This search concerns Hf2TiCrN4 (P2/m): which biaxial strain in the (100) plane gives a density of 9.98 g/cm³, within 0.03 g/cm³? Each run is a PBE calculation in VASP. Only the settings -1.5, 0, +1.5 and +3 % are available, so the search is limited to these values.

The search opens with a run at 0 %, which gives 10.19 g/cm³. Because stretching a crystal usually lowers its density and the current value is too high, the next setting to try is +3 %. This yields 9.80 g/cm³. From the last two runs, a linear estimate points to +1.6 %. Rounding to the nearest available setting, we run at +1.5 % and obtain 9.99 g/cm³. This meets the target of 9.98 g/cm³ within the tolerance. The search is complete.